For MgS (rock salt), the minimum direct gap should reach 3.504 eV, within 0.020 eV. The biaxial strain in the (111) plane needed is found with PBE in FLEUR. The structures were relaxed beforehand with PBEsol. The choice is limited to 0, +0.75, +1.5 and +2.25 %, since runs are possible only there.

The first run, at 0 %, gives 3.834 eV.

At the first setting, which lies at one end of those available, the value is too high. It follows that the next candidate is +1.5 %. This run gives 3.516 eV. This meets the target of 3.504 eV within the tolerance after two runs.